### Sb2Se3 (single layer): setting the band gap by strain along a shortest lattice vector under uniaxial stress

Target: a band gap of 0.51 eV ± 0.01 eV for Sb2Se3 (single layer), by adjusting the strain along a shortest lattice vector under uniaxial stress. Calculations: PBEsol, VASP. Only the settings 0, +1, +2 and +4 % are available for runs.

At +2 %, the calculation gives 0.62 eV.

The value is too high. With a single point the direction is unclear, so we try +4 %, which gives 0.51 eV.

This meets the target of 0.51 eV within tolerance, and the search ends after two runs in total.